Task: find, among 11 crystals that contain antimony, a crystal whose band gap is 3.8 eV (tolerance 0.1 eV). Method: HSEsol, program: VASP 6.6.1, one candidate per run. The crystal structures had been relaxed with r2SCAN beforehand.

The candidates, with their known mean atomic mass:

```
candidate     structure  mean atomic mass (u)
In2BSb2As         I-4m2                    93
LaZnSbO          P4/nmm                    86
InBSb2            P-4m2                    92
AlHgSbS             R3m                    95
AlGaSbAs           Pmm2                    73
NaSb        zinc blende                    72
K2NaSbCl6         Fm-3m                    44
ZnSbS              Pnma                    73
GaIn5SbAs5         P3m1                    95
RbLi2Sb         Heusler                    55
K2AuSbCl6         Fm-3m                    61
```

In earlier results for crystals that contain antimony, the mean atomic mass and the band gap mostly move in opposite directions: a higher mean atomic mass, a smaller band gap. This trend guides the search among the candidates.

First candidate: K2AuSbCl6, with 0.8 eV. To raise the result, K2NaSbCl6 is taken next, with a lower mean atomic mass of 44 u. It gives 3.8 eV. This crystal meets the target 3.8 eV within the tolerance, so it is the one sought. The search ends after two runs.